I want the biaxial strain in the (001) plane at which HfSiO4 (F-43m) has a volume per atom of 22.65 Å³, to within 0.01 Å³. To find it, I run PET-MAD-S 1.6 calculations in UPET. I can only carry out calculations at -2.25, -1.5, -0.75 and 0 % and at no other setting.

I start at −0.75 %, which gives 22.82 Å³.

The result is too high. I know that stretching a crystal usually gives it more volume, so the next setting is −1.5 %. It gives 22.74 Å³.

I draw a straight line through the last two results. It meets the target near −2.34 %, so I run at −2.25 %, the closest setting, and get 22.64 Å³.

This satisfies the tolerance, so no further run is needed.